The aim is to find the strain along [1-100] under uniaxial stress at which ScAl2N3 (P3m1) has a minimum direct gap of 2.998 eV, within 0.009 eV. The runs were made with PBEsol in the unnamed plane-wave code. Runs are possible at 0, +1.5, +3 and +4.5 %, and not at any setting in between.

The result of the first run, at 0 %, is 2.945 eV.
The search began at the edge of the available settings, where the result came out too low. This leaves one direction open, and the run with +1.5 % gives 2.995 eV.
This is close enough to the target to fall within the tolerance, and the search finishes with two runs.